## Ga3Pt5 (Cmmm): pressure needed for a given lattice parameter c

Ga3Pt5 (Cmmm), lattice parameter c. Want 3.9329 Å, within 0.0040 Å. Will scan pressure. PET-MAD-S 1.6 calculations in UPET 0.3.1. The available settings are 0, 5, 10 and 15 GPa. Nothing in between can be run.

First calculation at 0 GPa gives 3.9595 Å.

The result is too high. From physics, pressure usually shortens the lattice parameters. So the search goes to 5 GPa. It gives 3.9331 Å.

Close enough to 3.9329 Å. Search done after two runs.